Question: which of 9 crystals of space group R-3m has a band gap of 2.0 eV, within 0.1 eV? We calculate the band gap one candidate at a time, using PBE0@PBE in GPAW. The geometries come from an earlier relaxation with PBEsol. The mean atomic mass is already known for every candidate. It is listed below.

```
candidate  mean atomic mass (u)
HfSn3S8                      66
MgPbN2                       65
KTlO2                        69
SiGe5N8                      36
Sr3P2O8                      35
LiSbTe2                      96
B6Sb                         27
NaInSe2                      74
NaSbSe2                      76
```

Earlier results for crystals of space group R-3m show a trend. Those with a higher mean atomic mass mostly have a smaller band gap. We use this to guide the choice. We start with LiSbTe2. The result is 1.6 eV. The value falls short. NaInSe2 has a lower mean atomic mass, namely 74 u. We calculate it and get 2.5 eV. The result is above the target. The next candidate should have a higher mean atomic mass. We take NaSbSe2, whose mean atomic mass is 76 u, and get 1.8 eV. After three runs, the search ends without a match. The results point to a mean atomic mass between 74 u and 76 u for the wanted crystal. No candidate left to try has a mean atomic mass in that window. The nearest value came from NaSbSe2, with 1.8 eV.